## Finding the biaxial strain in the (001) plane that gives TiWC (Pna2_1) the wanted density

Question: at which biaxial strain in the (001) plane does TiWC (Pna2_1) reach a density of 10.568 g/cm³, to within 0.010 g/cm³? The answer comes from MACE-MPA-0 calculations run in MACE. Keep in mind that results exist only at -0.75, 0, +0.75 and +1.5 %.

The first run, at 0 %, gives 10.654 g/cm³.

So far the result is too high. We know that stretching a crystal usually lowers its density, so the search moves to +1.5 %. That run gives 10.481 g/cm³.

A straight line through the last two runs reaches the target at about +0.75 %. The nearest available setting is +0.75 %, which gives 10.568 g/cm³.

This lands within the tolerance around the target of 10.568 g/cm³, so no further runs are needed.